# Screening crystals that contain oxygen by electronic permittivity

The task: among 11 crystals that contain oxygen, find one with an electronic permittivity of 2.4, within 0.1. Each candidate takes a PBE calculation in VASP, run one after another.

Here is the band gap of each candidate, as found in earlier calculations.

| candidate | structure | band gap (eV) |
|---|---|---|
| Zr3TiO8 | I-42m | 3.358 |
| K2TaSbO6 | Fm-3m | 2.244 |
| HfSn3O8 | P2 | 1.991 |
| Cs2Al2SO3 | R-3m | 3.478 |
| SiO2 | P2_13 | 5.594 |
| TiSi3O8 | P3 | 4.220 |
| HfPbO3 | P4mm | 2.288 |
| LiLaTi2O6 | P4/mmm | 1.985 |
| ScAlO3 | R-3c | 3.943 |
| MgTiO3 | R3c | 3.407 |
| Sc2AlBiO6 | R-3 | 2.862 |

Among crystals that contain oxygen, a larger band gap mostly goes with a lower electronic permittivity, according to earlier results. This helps us choose. First comes K2TaSbO6: 4.6. That is too high, so the next crystal should have a larger band gap: ScAlO3, with 3.943 eV. It gives 4.6. Too high. We pick a crystal with a larger band gap, SiO2 (5.594 eV), and get 2.2. Too low. We pick a crystal with a smaller band gap, TiSi3O8 (4.220 eV), and get 2.4. That matches 2.4 closely enough, and we have found our crystal.